For SiGe (Pmm2), the biaxial strain in the (001) plane yielding a minimum direct gap of 1.22 eV to within 0.02 eV is sought. mBJ calculations with VASP 6.6.1 are used for this purpose. All calculations were carried out on structures previously relaxed with PBE. The search was confined to the discrete settings 0, +0.8, +1.6 and +2.4 %.

At 0 %, a value of 1.34 eV is obtained.

The value from the first run at an extreme setting was found to be too high, which left settings on one side only. +0.8 % was taken next and gave 1.21 eV.

This result is within the tolerance, so the search was concluded.